# Selection of a crystal with a given band gap from a set of crystals that contain selenium

Which of 8 crystals that contain selenium has a band gap of 0.50 eV, to within 0.07 eV, is determined by calculating one candidate after another with HSEsol+SOC in the unnamed code. All calculations were performed on structures previously relaxed with r2SCAN. Known values of the mean atomic mass are collected for every candidate in the table below.

| candidate | structure | mean atomic mass (u) |
|---|---|---|
| Hg5Te2Se3 | R3m | 149.51 |
| Mg4TeSe3 | Pm-3m | 57.72 |
| Cd5Te2Se3 | R3m | 105.42 |
| Cd4TeSe3 | Pm-3m | 101.77 |
| BaZrSe3 | cubic perovskite | 93.09 |
| Zn4TeSe3 | Pm-3m | 78.25 |
| Ca4TeSe3 | Pm-3m | 65.60 |
| Zn5Te2Se3 | R3m | 81.90 |

Earlier results for crystals that contain selenium show that those with a higher mean atomic mass mostly have a smaller band gap. This was used to guide the choice of candidates. The calculation for Cd4TeSe3, chosen as the first candidate, gives 0.00 eV. As the value falls short of the target, a candidate with a lower mean atomic mass is chosen, namely Zn5Te2Se3 (81.90 u), which yields 1.11 eV. The straight line through the latest two results reaches the target near a mean atomic mass of 92.82 u. BaZrSe3, whose mean atomic mass of 93.09 u is the closest of the remaining candidates, is calculated next and gives 0.47 eV. This is within the tolerance of the target, 0.50 eV, and this crystal is therefore identified as the one sought. The search ended after three runs.